InSb3Se2O4 (Amm2): control of the mean nearest-neighbour distance by variation of the pressure

Runs at different values of the pressure were performed with PET-OMat-S in UPET in order to bring the mean nearest-neighbour distance of InSb3Se2O4 (Amm2) to 2.360 Å, within 0.003 Å. The settings accessible to the calculations are restricted to 0, 4, 8 and 16 GPa.

A first run at 0 GPa gives 2.371 Å. It is known that pressure usually brings the atoms closer together. With the value so far too high, 8 GPa was therefore calculated next, giving 2.343 Å.

The last two runs define a straight line that meets the target near 3.1 GPa. The closest setting that can be used is 4 GPa, which gives 2.358 Å. The result therefore agrees with the target of 2.360 Å within the tolerance, so no further runs were made. In total, three runs were required.